My aim was to find the biaxial strain in the (001) plane for which the density of MnS (rock salt) comes to 4.295 g/cm³ with an accuracy of 0.020 g/cm³. I did this with PBE in VASP 6.6.1. The settings available to me were -2.4, -1.2, 0, +1.2 and +2.4 %, and no others.

My first run, at 0 %, gave 4.382 g/cm³.

The value so far was too high. Since stretching a crystal usually lowers its density, I moved to +1.2 %, which gave 4.306 g/cm³. That is close enough to the target of 4.295 g/cm³, and the search ended after two runs.